### Biaxial strain in the (001) plane and the volume per atom of SiSe2 (Ibam)

Calculations with r2SCAN+D3(BJ) in GPAW 26.7.0 are used to determine the biaxial strain in the (001) plane at which SiSe2 (Ibam) has a volume per atom of 28.09 Å³, within 0.08 Å³. Because the runs were restricted to -1.5, -0.75, 0, +0.75 and +1.5 %, intermediate settings are not considered here.

The search begins at 0 %, where the result is 27.72 Å³. Given that stretching a crystal usually gives it more volume, and that the present value is too low, the setting +1.5 % follows. Its result is 28.54 Å³.

Drawing a straight line through the two most recent results puts the target near +0.68 %. The closest setting that can be used, +0.75 %, yields 28.13 Å³. That value is acceptable, and the search is complete.